Among 9 crystals that contain sulfur, the workflow searches for one with a density of 4.09 g/cm³ within 0.20 g/cm³. The density is obtained from RPBE calculations in GPAW, one candidate at a time.

The mean atomic mass of each candidate is already known and is listed below.

```
candidate          mean atomic mass (u)
ZnS (zinc blende)                  48.7
CdS (zinc blende)                  72.2
ScS (rock salt)                    38.5
SnS (Cmmm)                         75.4
HgS (rock salt)                   116.3
MgS (wurtzite)                     28.2
SnS (CsCl type)                    75.4
BeS (zinc blende)                  20.5
HgS (zinc blende)                 116.3
```

For crystals that contain sulfur, earlier results indicate that the density is mostly higher where the mean atomic mass is higher. The search uses this to decide which candidate to try.

Starting with HgS (rock salt), the calculated density is 8.56 g/cm³. Because the value is too high, the search turns to ScS, which has a lower mean atomic mass (38.5 u). The calculation gives 3.52 g/cm³. By a straight line through the two latest results, the target lies near a mean atomic mass of 47.3 u. So next is ZnS, at 48.7 u: 3.87 g/cm³. Because the value is too low, the search turns to CdS, which has a higher mean atomic mass (72.2 u). The calculation gives 4.42 g/cm³. The search ends here without a match. Judging by the results so far and the rule that guided the search, the wanted crystal should have a mean atomic mass between 48.7 u and 72.2 u, yet none of the untried candidates falls in that range. The closest result came from ZnS, at 3.87 g/cm³.